**Search over biaxial strain in the (0001) plane for a wanted volume per atom of MoP (WC type)**

Sought: the biaxial strain in the (0001) plane at which MoP (WC type) has a volume per atom of 14.237 Å³, within 0.050 Å³. Calculations with PBE in Quantum ESPRESSO. Runs are possible only at -2.4, -1.2, 0, +1.2 and +2.4 %.

At 0 % the value is 14.506 Å³.

The result is too high, and stretching a crystal usually gives it more volume. The search therefore continues with -2.4 %, giving 14.036 Å³.

A straight line through the last two results points to about -1.4 %. The nearest setting, -1.2 %, gives 14.267 Å³.

That matches 14.237 Å³ within tolerance, and the search stops here, after three runs.